For GaP (wurtzite) we search for the share of Ga replaced by B that gives a lattice parameter a of 3.174 Å within 0.030 Å. Each run is a PBEsol calculation in the unnamed plane-wave code. The setup allows runs at 0, 33.3, 50, 83.3 and 100 % and at nothing in between.

The first run, at 33.3 %, gives 3.615 Å. We are above the target and do not yet know which way to move. So the next run is at 83.3 %, which gives 3.287 Å.

The last step went the right way but not far enough, so we go further, to 100 %. It gives 3.179 Å. This is within the tolerance, and the search is complete after three runs.